### Searching among crystals of space group Pm that contain carbon for a crystal with a chosen mean nearest-neighbour distance

Among 12 crystals of space group Pm that contain carbon, one with a mean nearest-neighbour distance of 2.146 Å within 0.010 Å is sought. The calculations use PET-MAD-S 1.6 in UPET 0.3.1, one candidate at a time. Known values of mean atomic mass for the candidates are collected below.

```
candidate    mean atomic mass (u)
TiNb5W2C4                   77.34
Cu2SeC2SN2                  36.27
TaSiC2                      58.26
CrMo3CN3                    49.23
Si5C3                       22.06
Si2Ge9C5                    48.12
Ga4In3TlC6                  64.27
Si5Ge2SnC4                  37.70
Ga2In3Tl3C6                 83.51
Si4GeSn2C5                  40.20
Si2C                        22.73
GeSnPb3C3                  106.12
```

Earlier results for crystals of space group Pm that contain carbon show that those with a higher mean atomic mass mostly have a larger mean nearest-neighbour distance. This guides the choice among the candidates. Starting with Si2C, the calculation gives 1.901 Å. Since the result is too low, CrMo3CN3 is chosen next for its higher mean atomic mass of 49.23 u, and it gives 2.120 Å. Too low. Next is TaSiC2, whose mean atomic mass of 58.26 u is higher, with a result of 1.939 Å. This moved away from the target. Clearly mean atomic mass is not the only factor, as TaSiC2 shows, and the search continues. Since the result is too low, Ga2In3Tl3C6 is chosen next for its higher mean atomic mass of 83.51 u, and it gives 2.146 Å. That matches 2.146 Å closely enough, so the search stops after four runs.